We search 12 crystals that contain tin for a band gap of 2.26 eV, with a tolerance of 0.08 eV. Candidates are calculated one by one using BLYP in Quantum ESPRESSO 7.5. Structure relaxation was done separately, with PBE, before these runs.

The mean atomic mass needs no new calculation. Its values for all candidates are:

| candidate | structure | mean atomic mass (u) |
|---|---|---|
| SnP | I4mm | 74.84 |
| TiSnPb2O6 | P4mm | 67.70 |
| Si4Sn | R-3m | 46.21 |
| RbKLa2Sn4O12 | I4/mmm | 53.46 |
| SiSn | I-4m2 | 73.40 |
| Ag2PdSn | Pm | 110.22 |
| WSnO5 | Pmn2_1 | 54.65 |
| Cd2GeSnO6 | R3 | 51.22 |
| TiSnPb2O6 | Pmm2 | 67.70 |
| CuAg2Sn | P3m1 | 99.50 |
| HfSnO4 | Cmmm | 60.20 |
| SnP | rock salt | 74.84 |

Among crystals that contain tin, a higher mean atomic mass has mostly gone with a smaller band gap in earlier results. The search uses this to choose candidates.

Starting with TiSnPb2O6 (Pmm2), we get 1.97 eV. We need a higher value and therefore a lower mean atomic mass. The next candidate, HfSnO4 (60.20 u), yields 2.23 eV. The result matches the target of 2.26 eV, so this is the crystal sought. The search ends after two runs.